## A search of crystals that contain silicon for a specified mean nearest-neighbour distance

This section identifies a crystal among 9 crystals that contain silicon whose mean nearest-neighbour distance equals 2.458 Å within 0.040 Å. Each candidate is calculated in turn with RPBE in ABINIT.

The candidates and their known mean atomic mass are as follows.

```
candidate     structure  mean atomic mass (u)
Si2GeSn             R3m                    62
Si3P4            P6_3/m                    30
SiO2             P6_222                    20
MoSiGe             I4mm                    66
Si3Sn               R3m                    51
TaSiGe             I4mm                    94
SiO2             rutile                    20
TiPtSi     half-Heusler                    90
WSiGe              I4mm                    95
```

For crystals that contain silicon, a higher mean atomic mass mostly goes with a larger mean nearest-neighbour distance in earlier results. We use this trend to choose the next candidate.

For Si3P4, the first candidate, the calculation gives 2.261 Å.

Since the result is too low, the next candidate has a higher mean atomic mass. Si3Sn (51 u) gives 2.441 Å.

With this result inside the tolerance, the search identifies this crystal and concludes after two runs.